## Screening crystals of three elements for a target Young's modulus

Using PET-OMat-S in UPET, candidates from 9 crystals of three elements are calculated in turn to find a Young's modulus of 102 GPa, within 8 GPa. Mean nearest-neighbour distance of each candidate, from earlier calculations:

| candidate | mean nearest-neighbour distance (Å) |
|---|---|
| TiIn3O6 (R3) | 2.077 |
| HfNiSi2 (Pmma) | 2.450 |
| Cu2AuBi3 (P-3m1) | 2.752 |
| NbAlBi (Cc) | 2.828 |
| TaCo2Ag (P4/mmm) | 2.627 |
| InNi2Sb (P4/mmm) | 2.767 |
| RuW3N4 (P3m1) | 2.011 |
| FePdB2 (Amm2) | 1.982 |
| CoNiGe4 (P4/mmm) | 2.451 |

Among crystals of three elements, a larger mean nearest-neighbour distance has mostly gone with a lower Young's modulus in earlier results, so that guides which candidate to try.

Cu2AuBi3 is calculated first and gives 47 GPa. Since the value is too low, CoNiGe4 is tried next for its smaller mean nearest-neighbour distance of 2.451 Å. It gives 95 GPa. That matches the target of 102 GPa within the tolerance. Search done after two runs.